This section finds the biaxial strain in the (0001) plane that gives HfZn2SnO6 (R3) a minimum direct gap of 2.70 eV, within 0.01 eV. All runs used PBEsol as implemented in GPAW. Only -2, -1, 0, +1 and +2 % are available as settings for the runs.

At +1 %, the result is 2.58 eV. Since the result is too low, we tried −1 % to see the trend. It gives 2.70 eV. The result is close enough to 2.70 eV, so no further runs were needed.